## Which pressure gives AlB7N8 (Cm) the right band gap

At which pressure does AlB7N8 (Cm) reach a band gap of 1.665 eV, within 0.010 eV? We answer that by running vdW-DF-C09 calculations in SIESTA. The geometries come from an earlier relaxation with r2SCAN+D3(BJ). The runs are limited to 0, 1, 2 and 4 GPa, with nothing in between.

First try: 0 GPa, which gives 1.704 eV. Too high on the first try, and that was at the end of the range, so there is nothing further in that direction. We go to 1 GPa, which comes out at 1.629 eV. So the search ends without a match. The settings 0 GPa and 1 GPa sit next to each other and bracket 1.665 eV, yet both miss the tolerance. The best we have is 1 GPa with 1.629 eV, and interpolating linearly puts the target at roughly 0.5 GPa.